Question: which of 11 crystals of four elements has a formation energy of −2.4357 eV/atom, within 0.1000 eV/atom? The formation energy is calculated with SevenNet-0 in SevenNet 0.13.0, one candidate at a time. The volume per atom of each candidate is known from earlier calculations. The table lists them.

| candidate | volume per atom (Å³) |
|---|---|
| Zr2HfTiO8 (C222) | 13.96 |
| SiGeSn2N4 (Pma2) | 13.80 |
| Ba2ScTaO6 (Fm-3m) | 14.39 |
| Sr2HfTaO6 (P4/mmm) | 13.85 |
| TiSi2SnO8 (P-4m2) | 21.88 |
| Al2Ga2SiO8 (C2/m) | 10.22 |
| Zn2InAgSe4 (I-42m) | 26.28 |
| CsRbCl2O6 (R3m) | 20.52 |
| Mn5HgSe2S4 (P3m1) | 24.46 |
| Y2TaNbO8 (P1) | 12.37 |
| In2Au3SnBi3 (P3m1) | 27.73 |

The choice follows a trend seen in earlier results for crystals of four elements. There, a larger volume per atom mostly means a higher formation energy.

1. First candidate: CsRbCl2O6, with −0.7910 eV/atom.
2. That is too high. So the next candidate has a smaller volume per atom: SiGeSn2N4, with 13.80 Å³. It gives −0.1837 eV/atom.
3. The result for SiGeSn2N4 moved away from the target, against the rule of thumb. So the volume per atom is not all that counts. The search goes on. As the result exceeds the target, we turned to a crystal with a smaller volume per atom, namely Al2Ga2SiO8 (10.22 Å³), which yields −2.5030 eV/atom.

This crystal meets the target. Done.